## A search of films with (11-20) faces for a chosen surface energy

The question is which of 11 films with (11-20) faces has a surface energy of 0.68 J/m², within 0.09 J/m². The surface energy is calculated with PET-OMat-S in UPET, one candidate at a time.

The following table gives, for each candidate, the mean nearest-neighbour distance obtained in earlier calculations.

```
candidate,crystal structure,film,mean nearest-neighbour distance (Å)
MgGeN2(11-20),P3m1,4.8 Å,1.8611
NaYS2(11-20),R-3m,8.0 Å,2.6661
Ta2AlC(11-20),P6_3/mmc,7.7 Å,2.2879
Al2SbP(11-20),P3m1,10.2 Å,2.4354
CdHgSeS(11-20),R3m,8.5 Å,2.5450
Mg3Te2S(11-20),P-3m1,4.0 Å,2.5681
GaIn3P4(11-20),R3m,6.1 Å,2.4854
SiC(11-20),NiAs type,5.7 Å,1.8817
Cr2AlC(11-20),P6_3/mmc,4.2 Å,2.0936
NaSnP(11-20),P6_3mc,3.9 Å,2.5861
Bi(11-20),R-3m,6.9 Å,2.9821
```

Within films with (11-20) faces, previous results suggest that a larger mean nearest-neighbour distance usually comes with a lower surface energy, so the mean nearest-neighbour distance serves as a guide. The calculation for MgGeN2(11-20), the first candidate, yields a surface energy of 1.24 J/m². That is too high, so a crystal with a larger mean nearest-neighbour distance is chosen next: Cr2AlC(11-20), whose mean nearest-neighbour distance is 2.0936 Å. It gives 2.62 J/m². With Cr2AlC(11-20) the value went the wrong way, despite what the mean nearest-neighbour distance suggested, so more than the mean nearest-neighbour distance is at work here. Further candidates follow. Since the result lies above the target, the next candidate should have a larger mean nearest-neighbour distance. The crystal Bi(11-20), with 2.9821 Å, gives 0.52 J/m². Since the result lies below the target, the next candidate should have a smaller mean nearest-neighbour distance. The crystal NaYS2(11-20), with 2.6661 Å, gives 0.76 J/m². With this the result falls inside the tolerance, which identifies the crystal that was looked for.